Candidate search by minimum direct gap across crystals that contain aluminium

This memo reports a search among 12 crystals that contain aluminium for one with a minimum direct gap of 0.99 eV, to within 0.10 eV. Candidates are calculated one after another with HSE06@PBE using GPAW. Before these calculations, all structures were relaxed using r2SCAN. Known values of mean atomic mass for all candidates are given in the following table.

| candidate | structure | mean atomic mass (u) |
|---|---|---|
| Al2AsP | Cm | 39.96 |
| Al5GaAs2P4 | Cm | 39.86 |
| Al5InN6 | Cm | 27.81 |
| Al3GaSb2As2 | Pm | 68.00 |
| LiAlTe2 | I-42d | 72.28 |
| AlInP2 | R3m | 50.94 |
| Al3In2SbAs4 | Cm | 73.20 |
| BaZrAl2O6 | P4/mmm | 37.85 |
| NaZr2AlO6 | Pmm2 | 32.84 |
| Al2InSb2As | Cm | 81.20 |
| Al3Ga2InSb6 | Pm | 88.81 |
| MgAl2Ga2CdO8 | Imm2 | 32.72 |

Earlier results for crystals that contain aluminium show that those with a higher mean atomic mass mostly have a smaller minimum direct gap. This guides the choice of candidates.

Starting with Al5InN6 gives a minimum direct gap of 3.92 eV. Too high. Moving to a higher mean atomic mass, the next candidate is Al3In2SbAs4 (73.20 u), which gives 0.93 eV. Target of 0.99 eV met. This crystal is the one the search was after.